# Selecting from crystals that contain ruthenium by maximum atomic spin moment

This search goes through 10 crystals that contain ruthenium to find a maximum atomic spin moment of 1.981 μB, within 0.100 μB. One candidate is calculated at a time, using LAK in VASP. The density of states near the Fermi level of each candidate is known from earlier calculations:

```
candidate                  DOS within 0.2 eV of the Fermi level (states/eV per atom)
La2AlRuO6 (Fm-3m)                                                               0.34
Fe2RuSn (F-43m)                                                                 0.73
Ba2RuSnO6 (P4/mmm)                                                              0.22
Ba2TaRuO6 (P4/mmm)                                                              0.21
BaRuO3 (cubic perovskite)                                                       0.27
Ni2Ru2SiGe (P4mm)                                                               0.31
BaSrRu2O6 (P4/mmm)                                                              0.26
CoRu3 (Pmm2)                                                                    0.92
NdRuO3 (cubic perovskite)                                                       1.48
SrCaRu2O6 (Fm-3m)                                                               0.26
```

Previous results for crystals that contain ruthenium suggest a link: a higher density of states near the Fermi level mostly comes with a larger maximum atomic spin moment. The choice of candidates follows this.

The first calculation, for La2AlRuO6, gives 0.734 μB. That is too low, so the next candidate has a higher density of states near the Fermi level: CoRu3, with 0.92 states/eV per atom. It gives 2.010 μB. This crystal is the one that was looked for, and the search ends after two runs.